The search covered 10 crystals that contain tin, and the aim was a band gap of 0.32 eV, within 0.04 eV. The band gap was obtained for each candidate in turn with PBE in SIESTA. Before these calculations, the structures had been relaxed with a different method, PBEsol. The table below lists the mean atomic mass of the candidates, which was known before the search began.

| candidate | mean atomic mass (u) |
|---|---|
| Ti2GeSnO8 (Pmmm) | 35 |
| SiSn (Pmma) | 73 |
| MnCu2Sn (Ama2) | 75 |
| HfSn5O6 (P-6) | 72 |
| SnO2 (Pbcn) | 50 |
| Cd2SiSnO6 (Fm-3m) | 47 |
| YSnSbS4 (I-4m2) | 65 |
| WSnO5 (Pm) | 55 |
| CdSnSeS (R3m) | 86 |
| TaGeSnC (P3m1) | 96 |

Previous results had indicated that, among crystals that contain tin, a higher mean atomic mass usually meant a smaller band gap, and candidates were chosen with this in view.

The search began with HfSn5O6, which gave 0.00 eV. Since the result was too low, the search moved to WSnO5, a crystal with a lower mean atomic mass of 55 u. Its value was 0.31 eV. This crystal was therefore the one sought, and the search ended after two runs.